Selecting among crystals of space group P-6m2 by Fermi velocity

To find which of 12 crystals of space group P-6m2 reaches a Fermi velocity of 5.78 ×10⁵ m/s within 0.10 ×10⁵ m/s, the candidates are calculated one after another with VASP at the LAK level. The geometries entering these calculations stem from an earlier relaxation with PBE. Each candidate's mean atomic mass, known from the outset, is collected in the table that follows.

```
candidate  mean atomic mass (u)
OsBC                         71
FeNi2Pt                      92
NbMoN2                       54
AlCo2Ni                      51
HfTiN2                       64
HfNbN2                       75
LaGaGe                       94
CoBC                         27
LaGePb                      140
Co2NiRu                      69
ZrHfN2                       74
Pd2TeSe                     105
```

For crystals of space group P-6m2, earlier results show that the mean atomic mass and the Fermi velocity mostly rise together, with a higher mean atomic mass usually coinciding with a higher Fermi velocity, and the search made use of this. HfTiN2 is taken as the first candidate and yields 4.91 ×10⁵ m/s. Because the last value is too low, FeNi2Pt is chosen next for its higher mean atomic mass of 92 u, yielding 3.03 ×10⁵ m/s. The result for FeNi2Pt has moved away from the target, contrary to the rule of thumb, so the mean atomic mass is evidently not all that matters. Since the target is undershot, the next candidate is LaGePb, whose mean atomic mass is higher at 140 u, and it returns 5.78 ×10⁵ m/s. This crystal is therefore the one that was sought, and the search ended there.